### Search for a target longitudinal speed of sound among crystals that contain carbon

Which of 9 crystals that contain carbon has a longitudinal speed of sound of 5.437 km/s, within 0.200 km/s? The longitudinal speed of sound is calculated with SevenNet-l3i5 in SevenNet, one candidate at a time.

Values of the mean nearest-neighbour distance for all candidates were available from earlier calculations and are collected below.

```
candidate            mean nearest-neighbour distance (Å)
Hf2TiC3 (Immm)                                    2.2489
SiC (rock salt)                                   2.0257
Nb2Al3C4 (P6_3/mmc)                               2.0642
Al4CN2O (I-42m)                                   1.9209
Ca2Sc2As2C (P-6m2)                                2.6065
HfTaC2 (P-3m1)                                    2.3125
Hf4Ti4C5 (C2/m)                                   2.1775
Si2Ge2PbC (Imm2)                                  2.1239
TiAl4C4 (P-3m1)                                   2.0156
```

Since earlier results for crystals that contain carbon mostly pair a larger mean nearest-neighbour distance with a lower longitudinal speed of sound, the candidates are chosen accordingly. A first calculation for TiAl4C4 gives 9.713 km/s. Being above the target, this calls for a larger mean nearest-neighbour distance. HfTaC2, at 2.3125 Å, gives 5.990 km/s. The value is too high, so we turn to Ca2Sc2As2C, whose mean nearest-neighbour distance is larger at 2.6065 Å. Its result is 5.588 km/s. This crystal meets the target of 5.437 km/s within the tolerance, and the search stops.